Calculations with r2SCAN, carried out in the unnamed plane-wave code for one candidate after another, are used to find which of 12 crystals that contain rhenium has a density of states near the Fermi level of 0.76 states/eV per atom within 0.02 states/eV per atom.

The following table gives the mean atomic mass, known already, for all candidates.

| candidate | structure | mean atomic mass (u) |
|---|---|---|
| Sr2MgReSe6 | Fm-3m | 86.0 |
| OsRe3 | Pm-3n | 187.2 |
| ReMoO6 | P4/mmm | 47.3 |
| TiTaRe2 | P4mm | 150.3 |
| Sr2MgReS6 | Fm-3m | 57.8 |
| Sr2MgReO6 | Fm-3m | 48.2 |
| ReO3 | P6_322 | 58.6 |
| GaRe3 | Pm-3n | 157.1 |
| HfReSi | P-62m | 130.9 |
| CrReS6 | P4/m | 53.8 |
| ReC2 | P6_3/mmc | 70.1 |
| Re2C | P6_3/mmc | 128.1 |

For crystals that contain rhenium, earlier results link a higher mean atomic mass to a higher density of states near the Fermi level in most cases. The choice of the next candidate follows this rule.

We begin with Re2C, which gives 0.22 states/eV per atom.

With the last value too low, GaRe3 is taken next, as its mean atomic mass (157.1 u) is higher. The calculation yields 0.71 states/eV per atom.

Since the value falls short of the target, the search moves to OsRe3, whose mean atomic mass of 187.2 u is higher. Its result is 0.78 states/eV per atom.

That matches the target of 0.76 states/eV per atom within the tolerance, so this is the crystal that was looked for.